## Determination of the biaxial strain in the (0001) plane yielding a specified volume per atom for Cu3BiS3 (R-3)

Calculations with PET-OMAD-S+D3(BJ) in UPET were used to find the biaxial strain in the (0001) plane at which Cu3BiS3 (R-3) attains a volume per atom of 17.22 Å³, within 0.03 Å³. Calculations can be performed only at the following settings: -1.6, -0.8, 0, +0.8 and +1.6 %.

At 0 %, the first calculation yielded 17.13 Å³.

Because stretching a crystal usually gives it more volume, a value that is too low indicates on which side the next setting should lie. Accordingly, +0.8 % was tried, with a result of 17.29 Å³.

The search was concluded without success. Neighbouring settings 0 % and +0.8 % give results on either side of 17.22 Å³, but outside the tolerance. A linear estimate puts the target at roughly +0.45 %, while the best available result is 17.29 Å³, for +0.8 %.